### Lead vacancies: finding a match for a target defect formation energy

Which of these 12 lead vacancies has a defect formation energy of 8.842 eV, within 0.300 eV? We find out by calculating defect formation energy for one candidate after another with r2SCAN in the unnamed plane-wave code.

From earlier calculations we already know the outward shift of the neighbours for every candidate. The table lists them.

| candidate | crystal structure | defect | mean outward shift of neighbours (Å) |
|---|---|---|---|
| Ti2SnPb3O9 | Cm | Pb vacancy (3-fold site), cell of 44 atoms | 0.14 |
| Ba3HfPb2O9 | P4/mmm | Pb vacancy, cell of 29 atoms | 0.08 |
| CaRuPb2O6 | R-3 | Pb vacancy, cell of 29 atoms | 0.16 |
| SiGe2Pb | Cm | Pb vacancy (site 2 of 2), cell of 31 atoms | -0.47 |
| GePb4C3 | P-4m2 | Pb vacancy (next to 4 C), cell of 31 atoms | 0.08 |
| PbTiO3 | P2_1/m | Pb vacancy, cell of 29 atoms | 0.19 |
| GePb2 | I-4m2 | Pb vacancy (next to 4 Ge), cell of 29 atoms | -0.90 |
| Pb4TeS3 | Amm2 | Pb vacancy (site 1 of 3), cell of 31 atoms | 0.03 |
| Si3Ge6SnPb2 | P31m | Pb vacancy, cell of 35 atoms | -0.60 |
| PbO2 | Pbcn | Pb vacancy, cell of 23 atoms | 0.05 |
| ScTaPb2O6 | Amm2 | Pb vacancy, cell of 29 atoms | 0.24 |
| Ca3La3Pb2 | R-3m | Pb vacancy (site 2 of 2), cell of 31 atoms | 0.08 |

Looking at earlier results for lead vacancies, we see that a larger outward shift of the neighbours usually comes with a higher defect formation energy. That tells us where to look.

1. Our first calculation is for the Pb vacancy in GePb2, and it gives 1.611 eV.
2. This is too low. A crystal with a larger outward shift of the neighbours is next. This is the Pb vacancy in Ba3HfPb2O9, with an outward shift of the neighbours of 0.08 Å. It gives 9.051 eV.

So the search stops here: this crystal is the one, found after two runs.